**Finding the share of S replaced by Se that gives NaLiS2 (P3m1) the wanted effective electron mass**

The goal is an effective electron mass of 0.481 mₑ for NaLiS2 (P3m1), with a tolerance of 0.010 mₑ, and the setting we vary is the share of S replaced by Se. Each run is a PBE calculation in Quantum ESPRESSO. We can only run the calculation at a fixed set of settings, namely 0, 25, 50, 75 and 100 %.

The first run, at 50 %, gives 0.343 mₑ. That's under the target, and a single run doesn't show the direction. So we try 100 %, and that gives 0.208 mₑ.

Wrong direction. So we switch to the other side and try 25 %, which gives 0.422 mₑ. A straight line through the last two results hits the target at roughly 4 %. The nearest setting to that is 0 %, which gives 0.480 mₑ. This result is within the tolerance, which ends the search.